The task: find, among 8 crystals that contain magnesium, a crystal whose bulk modulus comes within 1.00 GPa of 128.82 GPa. UPET 0.3.1 computes one candidate after the other with PET-OMat-S. From earlier calculations, the mean nearest-neighbour distance of each candidate is known. The values are as follows.

```
candidate,structure,mean nearest-neighbour distance (Å)
LiMgSb,P4/nmm,2.83
Mg2AlCuSe4,I-42m,2.47
MgCd2Se2S,P-3m1,2.77
Mg2Zn5CdSe8,R3m,2.51
Mg2HgTe3,Imm2,2.83
BaSrMg4Sb4,P2/m,3.01
CaMg2P2,P-3m1,2.66
MgMnW2O8,P-1,1.92
```

Among crystals that contain magnesium, a larger mean nearest-neighbour distance mostly goes with a lower bulk modulus, according to earlier results. The search uses this to pick its next candidate.

First up is MgCd2Se2S, yielding 65.91 GPa.

Too low. We turn to Mg2AlCuSe4, whose mean nearest-neighbour distance is smaller at 2.47 Å, and obtain 53.78 GPa.

Against expectation, Mg2AlCuSe4 takes the result further from the target. The mean nearest-neighbour distance clearly does not settle everything, and the search goes on. Since the value lies below the target, we choose MgMnW2O8 for its smaller mean nearest-neighbour distance, 1.92 Å. Its result is 128.63 GPa.

With that, the search finds its crystal and ends.